Take HfSeS (P3m1). Which shear strain between [1-100] and [11-20] gives it a band gap of 1.118 eV, to within 0.010 eV? We'll find out by running G0W0@PBE in ABINIT 10.8.3. We didn't relax the structures in this step. They'd been relaxed with PBE+D3(BJ) before. The choices are 0, +1.5, +3 and +4.5 %. Those are the only settings we can run.

We start at 0 %. That gives 1.277 eV. Too high at the extreme setting. So we can drop that end and look only the other way. +3 % is next. The result is 1.115 eV. That is inside the tolerance. We end the search after two runs. Between the runs, an interpolation puts exactly 1.118 eV near +2.94 %.